At which biaxial strain in the (0001) plane does Nb2Mo2Se7S (P3m1) have a mean nearest-neighbour distance of 2.532 Å? We accept a deviation of 0.001 Å. The calculations use PBE+D3(BJ) in VASP. Pick the setting from this list: -1, -0.5, 0, +0.5 and +1 %. Other values cannot be run.

Run 1 is at 0 %. We get 2.539 Å. With −0.5 % we get 2.536 Å. We chose this setting because the last value was too high and stretching a crystal usually moves its atoms apart. A straight line through the last two points crosses the target near −1.17 %. The closest setting we can run is −1 %. It gives 2.532 Å. The result is within the tolerance. The search is done.